Search over the strain along [100] under uniaxial stress for a target volume per atom of Mg3Al2N4 (C2/c)

I wanted to know at which strain along [100] under uniaxial stress the volume per atom of Mg3Al2N4 (C2/c) would come to 10.919 Å³, within 0.010 Å³. This was worked out with r2SCAN calculations in the unnamed code. We were able to run the calculations at -1.2, 0, +1.2 and +2.4 % and at no other settings.

The search began at 0 %, with a result of 10.784 Å³.

At this point the value was too low. From physics, stretching a crystal usually gives it more volume. Following this, +1.2 % was run next and gave 10.843 Å³.

The last two runs, joined by a straight line, pointed to about +2.7 %. Since the nearest available setting was +2.4 %, the run was made there. It gave 10.915 Å³.

The result was within the tolerance, and the search ended here after three runs.

Every calculation mentioned so far is shown in the table below, listed in the order in which it was run.

```
strain (%)  volume per atom (Å³)
0                         10.784
1.2                       10.843
2.4                       10.915
```